We want the share of Cr replaced by Mo at which NbCr2 (cubic Laves) has a lattice parameter a of 7.1758 Å, give or take 0.0300 Å, and find it with HSE06 in the unnamed plane-wave code. The runs are restricted to 0, 25, 50, 75 and 100 %. No other settings can be used.

The first run, at 100 %, gives 7.3967 Å.

The first setting tried sits at the edge of the range, and the result was too high. Only settings on one side are left to try. 50 % comes next and yields 7.1564 Å.

With 7.1564 Å at 50 %, the target of 7.1758 Å is met, after two runs in total.